Finding the biaxial strain in the (010) plane that gives Si3Sn3N8 (Pm) a chosen minimum direct gap

Let me now determine at which biaxial strain in the (010) plane the minimum direct gap of Si3Sn3N8 (Pm) equals 1.761 eV to within 0.030 eV. I calculate it with r2SCAN, running VASP 6.6.1. I can only run the calculation at -1.2, 0, +1.2 and +2.4 %, so I will restrict the search to these settings.

My first calculation is at 0 %. It gives 1.961 eV.

That is too high, and a single run does not tell me which way to go, so I try +1.2 % next. This gives 1.781 eV. That is within the tolerance, so I stop here.